### Formation energy of K2Cd2O3 (P2_1/c) as a function of share of Cd replaced by Zn

The aim is to find the share of Cd replaced by Zn for which K2Cd2O3 (P2_1/c) has a formation energy of -1.384 eV/atom, to within 0.010 eV/atom. Calculations with PBEsol, carried out in VASP 6.6.1, serve this purpose. Calculations can be performed only at the following settings: 0, 25, 50, 75 and 100 %.

A first calculation is carried out at 50 % and returns -1.298 eV/atom. This value is too high, and a single run does not indicate in which direction to proceed. A second run is therefore made at 75 %, giving -1.358 eV/atom. The direction of the last step was correct, but its size was insufficient, so a run at 100 %, beyond the previous setting, follows. It gives -1.426 eV/atom. The settings 75 % and 100 % are adjacent among those available, and the target of -1.384 eV/atom lies between their results, yet neither result falls within the tolerance. The closer of the two is 75 %, with -1.358 eV/atom. Linear interpolation between the two results places the target at about 85 %.